To find a crystal among 11 crystals that contain aluminium with a formation energy of −0.36 eV/atom (within 0.03 eV/atom), candidates were calculated one after another at the PBE level using VASP.

Table entries below give the volume per atom of each candidate as known from earlier calculations.

```
candidate    structure  volume per atom (Å³)
ErMn2Al8In2       Cmcm                 17.25
Al3NiCu           P3m1                 14.39
CrAl12Fe          Amm2                 15.44
HfAlN             P31m                 13.43
TaAl2           P6_222                 16.89
Al5SbAs2P2         R3m                 23.65
Nb3Mn2Al13        Cmmm                 15.36
AlGa2N3         P6_3mc                 11.39
Al4Ni2AgRu        R-3m                 13.55
YAl2InO6           R32                 10.33
AlGa2SbN2        I-4m2                 16.40
```

For crystals that contain aluminium, earlier results indicate that the formation energy is mostly higher where the volume per atom is larger. We use this to guide the choice. We began with Al4Ni2AgRu, whose formation energy comes out as −0.49 eV/atom. With the result below the target, we turned to Al3NiCu, whose volume per atom of 14.39 Å³ is larger, and found −0.43 eV/atom. On a linear estimate from the two most recent results, the target corresponds to a volume per atom near 15.37 Å³. The closest remaining candidate is Nb3Mn2Al13, at 15.36 Å³. Its result is −0.35 eV/atom. Since this lies within the tolerance, this crystal is the one that was looked for, and three runs were needed in all.